# Locating a target minimum optical phonon frequency within crystals of space group P3m1

From a set of 11 crystals of space group P3m1, a crystal with a minimum optical phonon frequency of 78.1 cm⁻¹, within 5.0 cm⁻¹, is to be found by successive PET-OMat-S calculations with UPET 0.3.1. Below, the candidates are given with the bulk modulus known from earlier calculations.

```
candidate    bulk modulus (GPa)
MgCd5Te4Se2                  37
MnCuSe2                      59
Si2SnC5                     165
ScAlSb2                      42
MnFeNi9Pt                   190
Al2InSbAs2                   54
TiWC                        223
CdSnTeSe                     27
NbVN                        225
InCuSnBi                     39
MgSiAs2                      49
```

For crystals of space group P3m1, it is known from earlier results that the minimum optical phonon frequency is mostly higher where the bulk modulus is higher. This relation is applied when candidates are chosen. The search begins with MgCd5Te4Se2, for which a minimum optical phonon frequency of 18.7 cm⁻¹ is calculated. The result lies below the target, and the next candidate is therefore Si2SnC5, whose bulk modulus is higher at 165 GPa. A value of 76.1 cm⁻¹ is obtained. The target of 78.1 cm⁻¹ is thus met by this crystal, and no further candidates were examined.